### Pressure and the lattice parameter c of KMg4As2P (P4/mmm)

This section asks one question. What pressure gives KMg4As2P (P4/mmm) a lattice parameter c of 9.7202 Å, within 0.0300 Å? Runs with HSE06 in VASP settle it. We can compute results at 0, 1, 2, 3 and 4 GPa, and at no other setting.

The first run, at 1 GPa, gives 10.1052 Å. A value that is too high calls for a change of setting. Since pressure usually shortens the lattice parameters, the change went toward 3 GPa. This gave 9.8275 Å. By a linear estimate from the last two runs, the target lies near 3.8 GPa. The closest setting is 4 GPa. Its result is 9.7161 Å. The result lies within the tolerance. No further runs are needed.

The runs are collected below in the order in which they were done.

| pressure (GPa) | c (Å) |
|---|---|
| 1 | 10.1052 |
| 3 | 9.8275 |
| 4 | 9.7161 |